We have 12 crystals of three elements and want the one whose band gap is 6.99 eV, give or take 0.20 eV. Each candidate is calculated separately with LC-ωPBE in VASP 6.6.1. Before these calculations, the structures had been relaxed with a different method, HSE06. Here are the candidates with their mean atomic mass, which is known beforehand.

```
candidate,structure,mean atomic mass (u)
SnPb5Se6,C2/m,135.7
Ca2GeO4,I4/mmm,31.0
Sr3CaO4,Pm-3m,45.9
Sr3NiO4,Pm-3m,48.2
ZnPb4Te5,C2/m,153.2
MgSiO3,Cmcm,20.1
SrSnO3,Imma,50.9
MgGeAs2,I-42d,61.7
Ag2GeS3,Cmc2_1,64.1
SnPb5Te6,C2/m,160.0
ZnGeO3,R3c,37.2
HgPb4Te5,C2/m,166.7
```

Looking at earlier results for crystals of three elements, the ones with a higher mean atomic mass mostly show a smaller band gap, so the mean atomic mass serves as a guide in the choice.

1. The first candidate is ZnGeO3, and its band gap comes out at 9.35 eV.
2. To bring the value down, the next candidate needs a higher mean atomic mass. That is Ag2GeS3, with 64.1 u, which gives 6.91 eV.

So this crystal is the one, found after two runs.